### Searching point defects in crystals that contain beryllium for a given maximum gap near the Fermi level

Calculations with PBEsol in the unnamed plane-wave code, done one candidate at a time, were used to find which of 16 point defects in crystals that contain beryllium has a maximum gap near the Fermi level of 1.73 eV, within 0.10 eV. For reference, here is the change in volume per atom of every candidate, taken from earlier calculations:

| candidate | crystal structure | defect | change in volume (%) |
|---|---|---|---|
| BeCd3S4 | P-43m | P-doped, cell of 32 atoms | 0.11 |
| BeTe | zinc blende | Br-doped, cell of 54 atoms | -0.42 |
| BeCd3Se2S2 | Cmm2 | Cu-doped, cell of 32 atoms | 1.02 |
| Na2Be2O3 | P2_1/c | Ag-doped, cell of 28 atoms | 1.18 |
| BeSnAsP | Cc | B-doped, cell of 32 atoms | -1.42 |
| Be3P2 | Ia-3 | Cu-doped, cell of 40 atoms | 0.13 |
| BeAg2SiS4 | I-4 | Sn-doped, cell of 40 atoms | 2.06 |
| BeCdGe2P4 | I-4 | Hg-doped, cell of 40 atoms | -0.04 |
| MgBe4Se4S | Imm2 | Br-doped, cell of 50 atoms | 0.89 |
| ZnBeTe2 | I-42d | Ga-doped, cell of 32 atoms | 1.04 |
| Zn4BeTe2Se3 | Imm2 | Li-doped, cell of 30 atoms | -0.38 |
| BeSe | zinc blende | Ge-doped, cell of 54 atoms | 0.26 |
| BeS | zinc blende | 6.25% Br | 1.42 |
| BeO | wurtzite | 2.78% P | 3.03 |
| BeSnAs2 | I-42d | 10% In | -0.19 |
| CsBe2BO3F2 | R32 | N-doped, cell of 36 atoms | 0.52 |

Among point defects in crystals that contain beryllium, a larger change in volume per atom has mostly gone with a larger maximum gap near the Fermi level in earlier results, so the search uses that.

The calculated maximum gap near the Fermi level of Ga-doped ZnBeTe2, the first candidate, is 0.92 eV.

Since the value is too low, a larger change in volume per atom is needed. Sn-doped BeAg2SiS4, with 2.06 %, gives 1.67 eV.

That is close enough to 1.73 eV to be within the tolerance, so this crystal is the one sought.